### Search over pressure for a target lattice parameter a in TiSi4C5 (R3m)

At which pressure does the lattice parameter a of TiSi4C5 (R3m) come to 3.064 Å, within 0.001 Å? The question was answered with LDA calculations carried out in Quantum ESPRESSO. Runs are available at 0, 2, 4 and 6 GPa and at no other settings, which means the setting in question can only be one of these.

A first calculation at 4 GPa yields 3.073 Å. It is known that pressure usually shortens the lattice parameters. With the current value too high, this pointed the search toward 6 GPa, and the run there gave 3.064 Å. Since the value is within the tolerance, the search ends at this run, having used two runs in total.